The target is a minimum direct gap of 2.723 eV for NaNbO3 (P4mm), with a tolerance of 0.010 eV. The setting varied is shear strain between [001] and [110]. Each run is an LDA calculation in VASP. The settings that can be computed are 0, +1.8, +3.6 and +5.4 %.

The first calculation is done at 0 %. It gives 2.572 eV. An extreme setting was tried first. The value it gave was too low. Only one direction is left open. With +3.6 %, the value is 2.797 eV. By a straight line through the last two results, the target lies at about +2.4 %. +1.8 % is the nearest setting that can be used. It gives 2.725 eV. The result meets the target within the tolerance. No further runs are needed.